**Finding the pressure that gives WGeO5 (I4mm) a wanted mean nearest-neighbour distance**

At which pressure does the mean nearest-neighbour distance of WGeO5 (I4mm) reach 1.7865 Å, within 0.0010 Å? This is answered with PBEsol calculations in ABINIT. The calculations are limited to 0, 1.5, 3, 4.5 and 6 GPa, and no other settings are possible.

The first run, at 1.5 GPa, gives 1.7986 Å.

So far the result is too high. From physics we know that pressure usually brings the atoms closer together. Following that, the next run is at 4.5 GPa, which gives 1.7863 Å. With this, the target 1.7865 Å is met within the tolerance. The search is complete.